AlSe (C2/m), band gap. Want 2.156 eV, within 0.020 eV. Will scan number of layers. HSE06@PBE calculations in GPAW 26.7.0. Crystal structures: relaxed with r2SCAN+D3(BJ) first. The values here were calculated on those. We can compute at 1, 2, 3 and 5 layers and at no other settings.

Run 1, at 1 layer, gives 2.327 eV.

Too high at the first run, which sat at the edge of the settings. So we can only go one way. The next run uses 3 layers. Result: 2.068 eV.

Results at 1 layer and 3 layers bracket the target. Tried 2 layers. Got 2.166 eV.

This is within the tolerance of the target. The search ends.